Which of 12 crystals of 5 elements has a minimum direct gap of 2.8 eV, within 0.1 eV? The minimum direct gap is calculated for one candidate at a time with LAK in VASP. The calculations use structures relaxed earlier with PBE. Each candidate's mean atomic mass, known in advance, is given below.

| candidate | mean atomic mass (u) |
|---|---|
| ZnCd3Sn2Se5S (P3m1) | 88.91 |
| BaSrMgTeO6 (F-43m) | 47.28 |
| HfSiGe3SnN8 (Pm) | 46.80 |
| HfSi2GeN4O2 (P1) | 39.53 |
| Ge2BiSbTeSe4 (Cm) | 102.16 |
| KScTaBiO6 (P4mm) | 57.00 |
| Si2GePbN4O2 (P1) | 42.40 |
| In2Tl2IBr2Cl (P4mm) | 120.07 |
| KSrCO3F (P-6m2) | 29.39 |
| Cs2GaTlI3F3 (R3m) | 97.76 |
| ZnCd3Hg2Se5S (P3m1) | 102.56 |
| Cs2SnPbBr3Cl3 (Pm) | 93.78 |

The choice is guided by earlier results for crystals of 5 elements, in which the minimum direct gap is mostly smaller where the mean atomic mass is higher.

The first candidate, ZnCd3Sn2Se5S, gives a minimum direct gap of 1.2 eV. To raise the result, BaSrMgTeO6, with a lower mean atomic mass of 47.28 u, is calculated next: 2.9 eV. This meets the target of 2.8 eV within the tolerance, so the crystal is the one looked for.